For KF (rock salt) we search for the share of F replaced by H that gives a Young's modulus of 30.8 GPa within 1.0 GPa. Each run is a PET-OMAD-S calculation in UPET. Only 0, 25, 50, 75 and 100 % are available as settings for a run.

The first run, at 25 %, gives 39.4 GPa. That is too high, and a single run does not tell us which way to go, so we make a second run at 75 %. It gives 28.4 GPa. With the target bracketed by the runs at 25 % and 75 %, 50 % is the natural next choice. It gives 34.1 GPa. Between the neighbouring settings 50 % and 75 % the result passes through 30.8 GPa, but neither run lands within the tolerance. The nearest is 75 % with 28.4 GPa. A straight line between the two results puts the crossing at about 64 %. No setting is found.

All runs from the steps above are gathered here in order of execution.

| share replaced (%) | Young's modulus (GPa) |
|---|---|
| 25 | 39.4 |
| 75 | 28.4 |
| 50 | 34.1 |